**Share of I replaced by H and the density of NaI (rock salt)**

The share of I replaced by H is varied until the calculated density of NaI (rock salt) comes within 0.1 g/cm³ of 1.8 g/cm³. All runs use PET-OMAD-S in UPET. No settings other than 0, 25, 50, 75 and 100 % are accessible to calculation.

The search begins at 100 %, where the result is 1.4 g/cm³.

The value from the first run was too low, and that run already used an extreme setting. So the search can only go one way. 50 % comes next and gives 2.7 g/cm³.

A linear estimate from the last two runs places the target near 85 %. The closest available setting is 75 %, which gives 2.1 g/cm³.

No available setting met the tolerance. The target of 1.8 g/cm³ lies between the results for the neighbouring settings 75 % and 100 %, but neither falls within the tolerance. The closer of the two is 75 %, with 2.1 g/cm³. Linear interpolation between the two results places the target at about 86 %.